# A search through films with (10-10) faces that contain palladium for a wanted value of maximum atomic spin moment

Among 11 films with (10-10) faces that contain palladium, one with a maximum atomic spin moment of 0.9 μB, within 0.1 μB, is to be found. Candidates are calculated one by one with PBEsol in Quantum ESPRESSO 7.5. The table below lists the density of states near the Fermi level for each candidate, taken from earlier calculations.

| candidate | crystal structure | film | DOS within 0.2 eV of the Fermi level (states/eV per atom) |
|---|---|---|---|
| CrPdSb2(10-10) | P-3m1 | 10.6 Å | 0.6 |
| CoPd(10-10) | R-3m | 5.3 Å | 1.2 |
| Hf2Mn5Pd3Ge5(10-10) | – | 10 Å, Hf at the surface | 0.7 |
| NiPd(10-10) | P-3m1 | 6.9 Å | 1.7 |
| Mn5Ni2Pd3Ge5(10-10) | – | 10 Å, Ni at the surface | 0.5 |
| CrPdSbP(10-10) | – | 7 Å, P at the surface | 0.6 |
| MnPdGe(10-10) | – | 10 Å, Pd at the surface | 0.5 |
| MnPdTe2(10-10) | P-3m1 | 14.3 Å | 0.5 |
| CrPdSiSb(10-10) | – | 7 Å, Si at the surface | 0.6 |
| FePd(10-10) | NiAs type | 9.3 Å | 0.8 |
| Mn5Pd3Pt2Ge5(10-10) | – | 10 Å, Pt at the surface | 0.5 |

For films with (10-10) faces that contain palladium, earlier results suggest that the maximum atomic spin moment tends to be smaller when the density of states near the Fermi level is higher. We let this guide the search. For the first candidate, Mn5Ni2Pd3Ge5(10-10), we obtain a maximum atomic spin moment of 3.5 μB. Since the value is too high, we look for a higher density of states near the Fermi level. NiPd(10-10), at 1.7 states/eV per atom, gives 0.9 μB. This is the crystal we were looking for, so the search ends after two runs.